## Screening crystals that contain hafnium for a target Debye temperature

To find which of 11 crystals that contain hafnium reaches a Debye temperature of 406 K (within 10 K), candidates were run one by one with PET-MAD-S 1.6 in UPET 0.3.1.

Below are the candidates with their volume per atom, obtained in earlier calculations.

```
candidate          volume per atom (Å³)
Zr2HfN3 (I4/mmm)                 11.990
HfOs (CsCl type)                 17.089
Hf8C5 (R-3m)                     15.158
HfTiB2 (Pmc2_1)                  11.800
ZrHf4C4N (Imm2)                  12.461
Hf3AlC (Cmcm)                    17.233
HfNb2V2N5 (R3m)                  10.181
Zr2HfTi2N5 (R-3m)                11.026
HfTiRu2O8 (P2/m)                 11.051
Hf3Nb5C5N3 (Amm2)                11.500
HfSiGe3SnN8 (Pm)                 13.333
```

Within crystals that contain hafnium, the volume per atom and the Debye temperature have tended to move in opposite directions: those with a larger volume per atom mostly have a lower Debye temperature. This informs the choice.

A first calculation for Zr2HfN3 returns 547 K. The value is above target. A larger volume per atom should help, so HfOs (volume per atom 17.089 Å³) was run next and gives 318 K. Drawing a straight line through the last two points places the target near a volume per atom of 15.130 Å³. Hf8C5 (15.158 Å³) is nearest among those left and gives 408 K. That matches the target of 406 K, and the search ends after three runs.